This search goes through 14 crystals that contain barium one at a time, calculating the refractive index at 589 nm with PBEsol in GPAW, until one reaches 3.514 within 0.050. Previous calculations provide the band gap for every candidate, listed below.

```
candidate  structure  band gap (eV)
Ba2PdPbO4     I4/mmm           0.00
Ba3As2S8       P-3m1           0.82
Ba2TaBiO6       C2/m           2.33
BaSrP2O6          Cm           1.13
Ba2BiSbO6        R-3           1.81
Ba3SnO4         Amm2           1.48
BaO        NiAs type           2.34
BaPdPb2O4     I4/mmm           0.00
Ba3PbO4         Amm2           1.69
Ba3PdO4       I4/mmm           2.04
Ba2Cu2AsP      P-6m2           0.00
Ba3P2S8        P-3m1           1.69
BaSrAs2O6         Cm           0.89
Ba3AsPS8        P3m1           1.00
```

The choice is guided by earlier results for crystals that contain barium: in these, a larger band gap usually comes with a lower refractive index at 589 nm. Starting with Ba3P2S8, we obtain 2.753. Below the target, hence a smaller band gap: Ba3As2S8, with 0.82 eV, gives 2.844. That is too low, so next is a crystal with a smaller band gap: Ba2PdPbO4, at 0.00 eV. It gives 3.497. So this is the one, and the search is complete after three runs.